Which of 10 films that contain gallium has an ionisation energy of 5.969 eV, within 0.040 eV? Candidates are calculated one by one with HSE06@PBE in GPAW 26.7.0. All crystals were relaxed with LDA first.

Candidates and their band gap, from earlier calculations:

| candidate | crystal structure | film | band gap (eV) |
|---|---|---|---|
| Ga3AsP2(100) | I-4m2 | 7.7 Å | 1.73 |
| Ga3AlAs4(010) | Cm | 9.9 Å | 1.91 |
| Ga2SbAs(110) | – | 9 Å, As at the surface | 1.13 |
| Ga3AlN4(010) | Cm | 7.9 Å | 3.34 |
| AlGa2P3(11-20) | P3m1 | 7.7 Å | 1.95 |
| GaAlP2(11-20) | P3m1 | 5.7 Å | 1.86 |
| AlGaInAs3(11-20) | – | 8 Å, As at the surface | 1.69 |
| LiGaO2(11-20) | R-3m | 5.8 Å | 4.27 |
| Al2Ga3P5(010) | Cm | 5.7 Å | 1.12 |
| Al2GaP3(11-20) | P3m1 | 5.8 Å | 1.15 |

For films that contain gallium, a larger band gap has mostly come with a higher ionisation energy in earlier results, and the choice uses this. A first run on Ga2SbAs(110) returns an ionisation energy of 4.968 eV. The last result is below the target, so the search moves to a larger band gap. Ga3AlN4(010), with 3.34 eV, gives 6.550 eV. Above target, so AlGa2P3(11-20) is chosen for its smaller band gap of 1.95 eV. It yields 5.954 eV. Done in three runs: this crystal is the one that was looked for.